## Which of the crystals of space group I4mm reaches a given bulk modulus

This section searches 10 crystals of space group I4mm for a bulk modulus of 174 GPa within 6 GPa. Each candidate is calculated in turn with SevenNet-0 in SevenNet. For each candidate, the volume per atom is already known from earlier calculations:

```json
[
  {"candidate": "VSiGe", "volume per atom (Å³)": 13.7},
  {"candidate": "EuAlGa3", "volume per atom (Å³)": 21.1},
  {"candidate": "BaAl2AuGe", "volume per atom (Å³)": 23.0},
  {"candidate": "LuMn2AlAs", "volume per atom (Å³)": 16.2},
  {"candidate": "La4Sn3PbO4", "volume per atom (Å³)": 24.0},
  {"candidate": "NiIrRuSi6", "volume per atom (Å³)": 14.5},
  {"candidate": "CuPt2Mo2", "volume per atom (Å³)": 14.8},
  {"candidate": "Ba4BiSb", "volume per atom (Å³)": 45.1},
  {"candidate": "Ti4V4Mn4Fe3Co", "volume per atom (Å³)": 12.3},
  {"candidate": "ScIrSi3", "volume per atom (Å³)": 16.1}
]
```

For crystals of space group I4mm, earlier results link a larger volume per atom to a mostly lower bulk modulus, and the search relies on this link. The search starts at Ti4V4Mn4Fe3Co, whose bulk modulus is 201 GPa. The result is too high. A larger volume per atom points to ScIrSi3, with 16.1 Å³, and the calculation gives 130 GPa. The last two results, joined by a straight line, point to a volume per atom of about 13.7 Å³. Among the candidates left, VSiGe with 13.7 Å³ is nearest, and its result is 170 GPa. The result matches the target within the tolerance, which identifies this crystal as the one sought.